Task: find the biaxial strain in the (010) plane at which the volume per atom of GaIn3N4 (Pm) reaches 14.46 Å³, within 0.03 Å³. Calculations use PET-MAD-S 1.6+D3(BJ) in UPET. Results can be obtained only for -1, 0, +1 and +2 %.

Run 1 at 0 % gives 14.29 Å³.

The value so far is too low. Since stretching a crystal usually gives it more volume, the next setting is +2 %. It gives 14.63 Å³.

A straight line through the last two runs reaches the target at about +1.0 %. The nearest available setting is +1 %. It gives 14.46 Å³.

That meets the target. +1 % gives 14.46 Å³. The search took three runs.

The table gives every run described above, in order of execution.

| strain (%) | volume per atom (Å³) |
|---|---|
| 0 | 14.29 |
| 2 | 14.63 |
| 1 | 14.46 |